**Searching crystals that contain selenium for a given effective hole mass**

Out of 16 crystals that contain selenium, which one has an effective hole mass of 0.312 mₑ, to within 0.020 mₑ? I calculated the candidates one by one with GLLB-SC in GPAW. The atomic positions and cell shapes were taken from a prior r2SCAN relaxation. For each candidate we already have the band gap from earlier calculations:

```
candidate        structure  band gap (eV)
Be4TeSe3             P-43m          3.411
Ba3SeS2              P-3m1          4.286
ZrSnSe4                I-4          1.964
Sr3SeS2              P-3m1          4.653
Zn4Cd4Te5Se3            Pm          1.196
Cd4TeSe2S             P3m1          0.590
Zn2Hg2SeS3            P3m1          0.952
Zn2Pb2SeS3            P3m1          1.780
ZnCdSe2               P3m1          1.513
Hf2Ti2SeS7              Cm          0.601
Zn3HgSe4              P3m1          0.851
MgCd2Se2S             P2_1          2.883
Ga2Se3                  Cc          2.235
ZnCd3Te2Se2             Cm          1.110
Mg2Zn2Cd4Te5Se3         Pm          1.502
Cd5Se4S                R3m          1.440
```

Among crystals that contain selenium, the earlier results show a trend: a larger band gap mostly comes with a larger effective hole mass. This tells us where to look.

The first candidate is Ba3SeS2, with an effective hole mass of 0.683 mₑ. That is too high, so the next candidate should have a smaller band gap: Ga2Se3, with 2.235 eV. It gives 0.416 mₑ. The linear estimate from the last two results is a band gap of roughly 1.436 eV. Cd5Se4S, with 1.440 eV, is the closest of those left, and its result is 0.279 mₑ. From a straight line through the two most recent results, the target should sit at a band gap of about 1.631 eV. The best match left is ZnCdSe2 at 1.513 eV, giving 0.311 mₑ. That is within tolerance, so this crystal is the answer to the search.